Among 10 films with (110) faces, the one sought has an ionisation energy of 4.6 eV, allowing 0.1 eV. Its ionisation energy is obtained candidate by candidate with r2SCAN in the unnamed plane-wave code. From earlier calculations, the band gap of every candidate is already known:

\begin{tabular}{lrrr}
\hline
candidate & crystal structure & film & band gap (eV) \\
\hline
Cd2Ge2As3N(110) & – & 8 Å, N at the surface & 0.8 \\
ThSiO4(110) & I4\_1/amd & 12.6 Å & 4.8 \\
Cu2SiS3(110) & Cmc2\_1 & 5.4 Å & 1.0 \\
SiGe(110) & zinc blende & 15.7 Å, H-capped & 1.1 \\
LaSO(110) & Cmce & 8.0 Å & 2.3 \\
GaAlAs2(110) & I-42d & 18.0 Å & 1.3 \\
CaZn2CdO4(110) & – & 9 Å, Ca at the surface & 0.8 \\
TaCrO4(110) & I4\_1md & 4.6 Å & 1.8 \\
SiS2(110) & I-42d & 11.7 Å & 2.8 \\
YSc2N3(110) & I4/mmm & 6.9 Å & 0.5 \\
\hline
\end{tabular}

Among films with (110) faces, a larger band gap has mostly gone with a higher ionisation energy in earlier results, and the search uses this to choose.

For CaZn2CdO4(110), the first candidate, the calculation gives 4.0 eV.

With the result too low, SiGe(110) is chosen for its larger band gap of 1.1 eV. It returns 4.5 eV.

Here the crystal that was looked for is found, and no further candidates are needed.